### Finding a target band gap among crystals that contain lead

I looked for a crystal with a band gap of 0.34 eV, within 0.07 eV, among 8 crystals that contain lead, working through them one at a time with LDA in CP2K. The crystal structures themselves had been relaxed beforehand with PBE. The mean atomic mass was known beforehand for all candidates, and I have listed it in the table below.

```
candidate	structure	mean atomic mass (u)
Tl2CuPb2O6	I4/mmm	89.34
CaMnPb2	I4/mmm	127.35
ZrTiPb2O6	Amm2	64.95
ScPb2BiO6	Fm-3m	76.43
PbS	P6_3mc	119.63
ZnPb2	I4/mcm	159.93
TiSnPb3C3	P3m1	103.03
TiSnPb2O6	Pmm2	67.70
```

In earlier results for crystals that contain lead, the ones with a higher mean atomic mass mostly have a smaller band gap, so I picked candidates with that in mind. To begin with I took ZrTiPb2O6, which gave 2.11 eV. Being too high, the result pointed to a crystal with a higher mean atomic mass. That was CaMnPb2, at 127.35 u, with a result of 0.00 eV. On a straight line through the previous two points the target falls at a mean atomic mass of about 117.30 u. Taking the nearest candidate left, PbS (119.63 u), gave 0.33 eV. This is therefore the crystal the search was meant to find, reached after three runs.